Finding the biaxial strain in the (0001) plane at which ZnS (P6_3mc) reaches a target band gap

For ZnS (P6_3mc), the aim is to find the biaxial strain in the (0001) plane at which the band gap comes to 1.89 eV, within 0.02 eV, using PBEsol calculations in VASP 6.6.1. Only the settings 0, +1.2, +2.4 and +3.6 % were available for the runs.

Starting at 0 %, the calculation gives 2.12 eV.

A value that is too high at an end of the range leaves just one direction to go. So the search moves to +1.2 %. This run gives 2.03 eV.

A straight line through the last two runs reaches the target at about +3.1 %. The nearest available setting is +3.6 %, and it gives 1.78 eV.

From a straight line through the last two points, about +2.5 % should reach the target. Running at the nearest setting, +2.4 %, gives 1.90 eV.

Since this result is close enough to the target of 1.89 eV, the search ends.